Which of 11 crystals that contain silver has a density of states near the Fermi level of 0.893 states/eV per atom, within 0.020 states/eV per atom? The density of states near the Fermi level is calculated for one candidate at a time, with PBEsol in VASP 6.6.1. Relaxation of the crystal structures had been carried out with r2SCAN in advance.

Known values of the mean atomic mass for the candidates are given in the following table.

| candidate | mean atomic mass (u) |
|---|---|
| Ta2Ag (Cmmm) | 156.59 |
| Zn3Ag3Pb2 (Pmm2) | 116.77 |
| Al2Cu5Ag (R-3m) | 59.95 |
| AgRe2 (Cmmm) | 160.10 |
| Ag5PdSn2 (Pmm2) | 110.40 |
| CuAg5Sn2 (Pmm2) | 105.04 |
| AgW2 (Cmmm) | 158.52 |
| InAg6Sn (Pmm2) | 110.09 |
| Ag5AuSn2 (Pmm2) | 121.72 |
| Ag2HN (R3m) | 57.69 |
| Zn3Ag3Ge2 (Pmm2) | 83.13 |

Among crystals that contain silver, a higher mean atomic mass has mostly been found together with a higher density of states near the Fermi level in earlier results, and the selection was guided accordingly.

1. CuAg5Sn2 is calculated first. A density of states near the Fermi level of 0.288 states/eV per atom is obtained.
2. Since the value is too low, a candidate with a higher mean atomic mass is chosen. AgRe2 (160.10 u) gives 0.892 states/eV per atom.

The target of 0.893 states/eV per atom is matched within the tolerance by this crystal, and the search was closed after two runs.